Suppose we want the volume per atom of AlGa2PN2 (P3m1) to be 13.85 Å³, within 0.03 Å³. At which biaxial strain in the (0001) plane does this happen? We find out through calculations with r2SCAN, run in the unnamed code. Only -1.5, -0.75, 0, +0.75 and +1.5 % are available as settings for the runs, and any answer must be chosen from among them.

The first run is made at 0 % and gives a value of 13.70 Å³.

Because the current value is too low, we need to push it the other way. Here a basic physical fact helps: stretching a crystal usually gives it more volume. Following it, we choose +1.5 % and obtain 14.00 Å³.

If we draw a straight line through the two most recent results, it meets the target near +0.75 %. We therefore run at +0.75 %, the closest available setting, and get 13.85 Å³.

That result is close enough to the target, 13.85 Å³, and the search ends after three runs.